For PtIrSiGe (Pm), we seek the biaxial strain in the (010) plane at which the strain normal to the plane equals 2.1 % within 0.2 %, using PET-OMAD-S calculations in UPET 0.3.1. For reference, the available settings are -1.5, -0.75, +0.75 and +1.5 %, and no others.

The search starts at +0.75 %, with a result of -0.9 %. It is known that a crystal that is stretched in a plane usually gets thinner across it. With the current value too low, the next setting to try is -0.75 %, which yields 1.1 %.

From the last two runs, a linear estimate gives roughly -1.50 %. The next run is at -1.5 %, the nearest available setting, with a result of 2.1 %. With this, the target of 2.1 % is reached within the tolerance, and no further runs are needed.